Goal: the pressure where LiCuAgS2 (I-4m2)'s lattice parameter c comes to 11.83 Å, within 0.01 Å. Calculations are done with PET-OMat-S in UPET 0.3.1. The choice of setting is limited to 0, 2, 4 and 8 GPa.

We begin at 0 GPa and get 11.91 Å.
The result is too high. Recall that pressure usually shortens the lattice parameters. We therefore try 4 GPa and get 11.75 Å.
From the last two runs, a straight line puts the target at about 2.0 GPa. The nearest setting is 2 GPa. There we get 11.83 Å.
That is close enough. The search took three runs.